At which strain along [0001] under uniaxial stress does YSc2InN4 (R-3m) have a volume per atom of 12.29 Å³, within 0.01 Å³? Calculations with PET-MAD-S 1.6+D3(BJ) in UPET 0.3.1 provide the answer. We cannot choose the setting freely, because runs are possible only at -3.6, -2.4, -1.2 and 0 %.

At -2.4 %, the starting point, the result is 12.12 Å³. As stretching a crystal usually gives it more volume, and the present value is too low, the search moves towards -1.2 %. With this setting we obtain 12.20 Å³.

Drawing a straight line through the last two results, we expect the target near +0.1 %. We run the closest available setting, 0 %, and obtain 12.29 Å³. This agrees with the target within the tolerance, which concludes the search.